## A target change in volume per atom among point defects in crystals that contain zirconium

I wanted to find which of 10 point defects in crystals that contain zirconium has a change in volume per atom of 1.839 %, within 0.200 %, calculating the change in volume per atom for one candidate at a time with PBE+D3(BJ) in GPAW 26.7.0.

I start from the distance to the site's neighbours of the candidates, which earlier calculations have already determined. The values are listed below.

```
candidate   crystal structure                                           defect  mean distance to neighbours (Å)
ZrHfTeSe3                  Pm                       In-doped, cell of 24 atoms                            2.804
ZrSn3Se4S4               P3m1                       Cl-doped, cell of 36 atoms                            2.775
ZrMoS4                   Pmma                                         6.25% Br                            2.674
ZrTiSe4                  P2/m  25% Bi, −1.5% biaxial strain in the (100) plane                            2.994
ZrTiS4                  P-3m1                        P-doped, cell of 24 atoms                            2.579
ZrTiTe2Se2                 Pm                       Cl-doped, cell of 24 atoms                            2.611
ZrHf3SeS7                  Cm                        V-doped, cell of 24 atoms                            2.430
ZrSnSe3S                 P3m1                       Br-doped, cell of 24 atoms                            2.816
ZrHfS4                  P-3m1                       As-doped, cell of 36 atoms                            2.666
ZrSn4Se2S8               P3m1                                         8.33% Bi                            2.778
```

To choose among the candidates, I rely on earlier results for point defects in crystals that contain zirconium, which show that those with a larger distance to the site's neighbours mostly have a larger change in volume per atom.

I started with Cl-doped ZrTiTe2Se2 and obtained 0.308 %. To bring the value up, I picked ZrMoS4 with 6.25% Br, with a larger distance to the site's neighbours (2.674 Å), and got 1.949 %. This crystal is the one I was looking for.